To find the pressure at which Hf5Nb3 (Pm) has a lattice parameter a of 5.249 Å (within 0.010 Å), I ran a series of LDA calculations with VASP 6.6.1. Only 0, 5, 10, 15 and 20 GPa are available as settings for the runs.

The search begins at 0 GPa, which gives 5.416 Å. Because pressure usually shortens the lattice parameters, a result that is too high points toward 10 GPa. Running that setting gives 5.302 Å. A straight line through the last two runs reaches the target at about 14.6 GPa. The nearest available setting is 15 GPa, which gives 5.252 Å. That meets the target within the tolerance, so we can stop here.